**Finding a specified density among crystals of four elements**

Among 14 crystals of four elements, we seek one whose density equals 5.28 g/cm³ within 0.20 g/cm³. The density is computed with r2SCAN+rVV10 in the unnamed plane-wave code, for a single candidate per run.

For every candidate, the mean atomic mass is known beforehand. It is given in the following table.

```
candidate,structure,mean atomic mass (u)
ZnSiPbSe4,I-4,88.08
TiSi3Sn2O12,P2,31.20
RbPb2AsBr2,P-6m2,122.43
Hf2Nb2CN3,P4mm,74.60
Ba4SrZr5O15,Cmmm,53.32
MgZn2CdO4,Amm2,41.43
Ge2BiSbTe5,R3m,123.78
InCu4Sn2Sb,I4/mmm,91.02
HfGeSn2O8,Pmm2,51.38
ZrTiPb2O6,P4/mmm,64.95
V2MnCdO7,C2,34.66
HfTa2GeO8,Pmm2,61.75
Mg4ZnCd2O7,Cm,35.67
SrZrAl2O6,P4/mmm,32.88
```

Among crystals of four elements, a higher mean atomic mass mostly goes with a higher density, as earlier results show. We use this to choose which candidate to calculate. Run 1: TiSi3Sn2O12, which gives 3.61 g/cm³. The result is below the target. We therefore choose a candidate with a higher mean atomic mass, namely HfTa2GeO8 (61.75 u), and obtain 8.96 g/cm³. Linear estimate from the last two points: a mean atomic mass of about 40.74 u. The closest remaining candidate is MgZn2CdO4, at 41.43 u, and it yields 5.18 g/cm³. The search is complete: this is the crystal we were after, found after three runs.